Search among crystals of four elements for a set maximum zone-centre phonon frequency without LO shift

The task is to find a maximum zone-centre phonon frequency without LO shift of 711.91 cm⁻¹, within 20.00 cm⁻¹, among 12 crystals of four elements. Candidates are calculated one at a time using SevenNet-0+D3(BJ) in SevenNet 0.13.0.

Earlier calculations already provide the bulk modulus for every candidate, listed here.

| candidate | structure | bulk modulus (GPa) |
|---|---|---|
| Ba2TiPbO6 | Fm-3m | 119.47 |
| Mg2ZrSiO6 | R3 | 146.27 |
| AlGaSbN3 | Cc | 127.12 |
| Y2AlGaO6 | R3 | 147.88 |
| GeSn3Se7S | Pm | 24.61 |
| SrZr2PbO6 | Cmmm | 154.45 |
| Al4TeSeS2 | P3m1 | 25.58 |
| Mg2Zn3Cd2S7 | R3m | 64.37 |
| Na3AlSiSe | Ima2 | 27.99 |
| Sb4Te2Se3S | Cm | 38.60 |
| BiSb3Te5Se | Cm | 42.70 |
| Ba2AgSbO6 | I4/m | 97.46 |

In earlier results for crystals of four elements, the bulk modulus and the maximum zone-centre phonon frequency without LO shift mostly rose together, with a higher bulk modulus matching a higher maximum zone-centre phonon frequency without LO shift. This informs which candidate comes next.

The first result, for Al4TeSeS2, is 456.57 cm⁻¹. The result falls short of the target. We move to a higher bulk modulus and take Ba2AgSbO6 (97.46 GPa), which yields 618.31 cm⁻¹. Linear estimate from the last two results: a bulk modulus of about 139.06 GPa. The nearest remaining candidate, Mg2ZrSiO6 at 146.27 GPa, gives 703.80 cm⁻¹. That meets the target of 711.91 cm⁻¹ within the tolerance. The search ends here, after three runs.